There are 10 candidates, all crystals that contain aluminium. The goal is a maximum zone-centre phonon frequency without LO shift of 309.03 cm⁻¹, with a tolerance of 10.00 cm⁻¹. Calculations use vdW-DF-C09 in SIESTA 5.4.2, one crystal at a time.

Known values of the volume per atom, from earlier calculations, are as follows:

```
candidate	structure	volume per atom (Å³)
AlGa2Sb3	Imm2	29.5
Al2PN	R3m	15.3
Al3S4	Fd-3m	18.3
AlP	wurtzite	20.9
AlN	wurtzite	10.6
AlBSbN	P-6m2	16.5
AlPSe4	I-4	25.4
AlAs	zinc blende	23.3
TaAlRu2	P4/mmm	14.5
LiAlO2	R-3m	8.2
```

For crystals that contain aluminium, volume per atom and maximum zone-centre phonon frequency without LO shift tend to move in opposite directions. Earlier results show a larger volume per atom mostly paired with a lower maximum zone-centre phonon frequency without LO shift. This steers the choice.

First up: AlBSbN, with a calculated maximum zone-centre phonon frequency without LO shift of 916.26 cm⁻¹. The result exceeds the target. So the search moves to a larger volume per atom, picking AlGa2Sb3 (29.5 Å³). The result is 315.38 cm⁻¹. This crystal meets the target of 309.03 cm⁻¹. The search stops.